Using r2SCAN in VASP, we calculated the ionisation energy of one candidate at a time, looking among 10 films that contain arsenic for a value of 5.231 eV within 0.030 eV. Before these calculations, the crystal structures had been relaxed with PBEsol.

The band gap of each candidate was already known from earlier calculations and is listed below.

| candidate | crystal structure | film | band gap (eV) |
|---|---|---|---|
| Ga2In3AsP4(010) | Imm2 | 8.1 Å | 1.237 |
| Al3As2P(100) | I-4m2 | 9.9 Å | 1.091 |
| Sb2AsS2(110) | C2/m | 14.7 Å | 0.432 |
| In5As2P3(100) | I-4m2 | 8.4 Å | 1.421 |
| Al2AsP(010) | Pmc2_1 | 13.6 Å | 1.650 |
| Al3In2AsP4(11-20) | R3m | 8.0 Å | 1.661 |
| AlInSbAs(11-20) | R3m | 8.7 Å | 1.196 |
| Ga2SbAs(11-20) | R3m | 6.3 Å | 0.162 |
| In5SbAs4(100) | I-4m2 | 4.4 Å | 1.410 |
| Al4GaAs5(100) | I-4 | 18.0 Å | 0.840 |

For films that contain arsenic, earlier results indicated that a larger band gap mostly went with a higher ionisation energy. We used this to choose among the candidates. The first candidate was In5As2P3(100), whose ionisation energy came out as 5.297 eV. Being too high, the result led to the choice of Ga2In3AsP4(010), a crystal with a smaller band gap of 1.237 eV, which yielded 5.249 eV. This crystal met the target within the tolerance, and the search ended after two runs.